In this example we ask which of 12 films that contain scandium has a surface energy of 1.119 J/m², within 0.090 J/m². The surface energy is calculated for one candidate at a time, using PET-OMAD-S in UPET 0.3.1. Earlier calculations have already given the mean nearest-neighbour distance of every candidate. These values are collected in the following table.

| candidate | crystal structure | film | mean nearest-neighbour distance (Å) |
|---|---|---|---|
| MgSc2N(10-10) | P6_3/mmc | 13.9 Å | 2.40 |
| ScTiCN(11-20) | R3m | 4.7 Å | 2.05 |
| ScHfSi(11-20) | P6_3/mmc | 9.3 Å | 2.79 |
| Sc3In2N5(100) | C2/m | 13.8 Å | 2.18 |
| YScAlN3(11-20) | P3m1 | 8.0 Å | 2.07 |
| ScAuGe(100) | P4/nmm | 9.5 Å | 2.68 |
| ScZn3(0001) | P6_3/mmc | 6.5 Å | 2.69 |
| YSc2(11-20) | R-3m | 5.0 Å | 3.08 |
| Sc2GeTe2Se2(010) | Imm2 | 8.5 Å | 2.66 |
| ScPdSb(110) | half-Heusler | 6.7 Å | 2.66 |
| ScB2(11-20) | P6/mmm | 7.8 Å | 1.96 |
| YSc(11-20) | WC type | 6.9 Å | 3.22 |

It helps to know a trend seen in earlier results for films that contain scandium: a larger mean nearest-neighbour distance usually comes with a lower surface energy. We rely on this trend when picking candidates.

We begin with ScPdSb(110). Its surface energy comes out as 1.330 J/m². Because this is too high, the next run is for ScHfSi(11-20), a crystal with a larger mean nearest-neighbour distance (2.79 Å). It yields 1.395 J/m². Here the rule of thumb fails: the result for ScHfSi(11-20) is further from the target. The mean nearest-neighbour distance is a useful guide, but not a complete one. Since the value is too high, the next candidate should have a larger mean nearest-neighbour distance. We take YSc2(11-20) (3.08 Å) and find 1.118 J/m². This crystal meets the target within the tolerance, which concludes the search.